# Crystals of three elements: selection by density

Which of 11 crystals of three elements has a density of 3.0 g/cm³, within 0.2 g/cm³? Candidates are run in turn with PBE+D3 in VASP.

Candidates and their known mean atomic masses:

```
candidate         structure  mean atomic mass (u)
InBP2                  P3m1                  46.9
LiSbS2                 R-3m                  48.2
Au4NF                 P-43m                 136.8
Mg3ZnSe4               Cmmm                  56.8
InCuO2             P6_3/mmc                  52.6
CaCdPb                P-62m                 119.9
Hg2TeS                P-4m2                 140.2
Ga4AsP3                Amm2                  55.8
Cd3Cl4F2             I4/mmm                  57.4
CsPbCl3    cubic perovskite                  89.3
Na3BrO                Pm-3m                  33.0
```

For crystals of three elements, earlier results link a higher mean atomic mass to a mostly higher density. The next candidate is chosen on that basis. The first candidate is InCuO2. Its density comes out as 6.2 g/cm³. Above target. The next candidate, Na3BrO, has a lower mean atomic mass of 33.0 u and returns 2.9 g/cm³. The value agrees with 3.0 g/cm³ within tolerance, which identifies this crystal as the one being searched for.